We asked at which strain along [0001] under uniaxial stress the volume per atom of TiCo2 (P6_3/mmc) reaches 12.353 Å³, to within 0.008 Å³, and answered this with SevenNet-l3i5 calculations in SevenNet. Runs could be performed only at -2, -1, 0, +1 and +2 %.

Starting at 0 %, we obtain 12.269 Å³. At this point the value is too low. It is known that stretching a crystal usually gives it more volume. Following this, we chose +1 %, which gives 12.311 Å³. A straight line through the last two runs reaches the target at about +2.0 %. The nearest available setting is +2 %, which gives 12.356 Å³. That result lies within the tolerance, so the search stops after three runs.